This section determines the pressure that brings the volume per atom of AlTl3 (P-6m2) to 26.119 Å³, to within 0.100 Å³, using PET-MAD-S 1.6 as implemented in UPET. Calculations are available only at the settings 0, 0.5, 1 and 2 GPa.

The search begins at 0 GPa, where the result is 27.330 Å³.

The value so far is too high. Since pressure lowers the volume per atom, the next run used 1 GPa, which gave 26.461 Å³.

The last run came closer but fell short, so the setting is moved further, to 2 GPa. This gives 25.722 Å³.

The search ends without a suitable setting. The target of 26.119 Å³ falls between the results for the neighbouring settings 1 GPa and 2 GPa, yet both lie outside the tolerance. The nearest result is that of 1 GPa, at 26.461 Å³, and linear interpolation places the target at about 1.46 GPa.